**Locating a wanted formation energy among crystals that contain niobium**

Here the question is which of 14 crystals that contain niobium reaches a formation energy of -2.40 eV/atom, within 0.09 eV/atom. We answer it by calculating one candidate after another with PBE in ABINIT. The known mean atomic mass of the candidates is collected in the following table.

```
candidate,mean atomic mass (u)
NbN (zinc blende),53.46
NbMo (CsCl type),94.43
Zr3Ti4NbSi8 (Pmm2),48.92
TaNbPtRu5 (Pmm2),121.79
Nb2SbPS2 (Cm),67.11
Li2TaNbS6 (R3),48.01
TaNbC2 (P3m1),74.47
Hf2NbC2N (P3m1),81.32
NbPtIrW (Pmm2),166.01
NbIrW2O8 (Cmmm),65.07
NbC (NiAs type),52.46
LiNbO3 (P4/mbm),29.57
NaLiTaNbO6 (R3),39.98
TiNb5 (P2/m),85.40
```

The search draws on a trend among crystals that contain niobium: in earlier results, those with a higher mean atomic mass mostly show a higher formation energy.

The search starts with Nb2SbPS2, whose formation energy comes out at -0.68 eV/atom. The value lies above the target, and LiNbO3, with a lower mean atomic mass of 29.57 u, comes next. The calculation yields -2.46 eV/atom. This crystal fits the target of -2.40 eV/atom, and the search concludes after two runs in total.